The question addressed here is which of 10 crystals of four elements has a mean nearest-neighbour distance of 2.032 Å, within 0.020 Å. The mean nearest-neighbour distance is calculated with r2SCAN in VASP 6.6.1, one candidate at a time. The known mean atomic masses of the candidates are listed in the table below.

| candidate | structure | mean atomic mass (u) |
|---|---|---|
| ZrPd3Si2Ge2 | Pm | 76 |
| Y2ScInN4 | Cccm | 49 |
| K3Mg2CdF9 | P-3m1 | 30 |
| TiTaNbN3 | C2/c | 61 |
| La4SeS3O4 | Cm | 66 |
| AlGa4In3P8 | Pm | 56 |
| Al2Ga2SiO8 | Cm | 27 |
| K3NaTe2O8 | P-3m1 | 37 |
| Zr2TiWSi4 | Pm | 66 |
| ScHf2TaO8 | I-4 | 59 |

For crystals of four elements, earlier results indicate that the mean nearest-neighbour distance is mostly larger where the mean atomic mass is higher. The choice of the next candidate follows this.

A first calculation for Al2Ga2SiO8 yields 1.793 Å. The result lies below the target. Moving to a higher mean atomic mass, the next candidate is K3NaTe2O8, at 37 u, and it gives 2.035 Å. The result matches the target of 2.032 Å, so this is the crystal that was looked for.